We ask which of 13 crystals of space group R3m has a volume per atom of 11.212 Å³, within 0.800 Å³. The volume per atom is calculated with LDA in CP2K 2026.2, one candidate at a time.

The known mean atomic mass of each candidate is shown below.

```
candidate    mean atomic mass (u)
NiCu2Ag3Sn2                    93
AlBPN                          21
MoAsF                          63
AlBAs2                         47
Mn4PbTe4Se                    102
Sc2AlGaN4                      30
AlGa2BAs4                      60
AgBiSbI                       141
AlGaIn2Sb4                    102
GaInN2                         53
AlInBiAs                      106
Al4TeSe2S                      53
MgZnO2                         30
```

Within crystals of space group R3m, earlier results link a higher mean atomic mass to a larger volume per atom in most cases, which offers a guide for the search.

A first calculation on Mn4PbTe4Se yields 30.439 Å³.

Being above the target, this result leads us to AlBPN, which has a lower mean atomic mass of 21 u. The calculation returns 11.176 Å³.

Since this result falls within the tolerance, this is the crystal that was sought, found after two runs.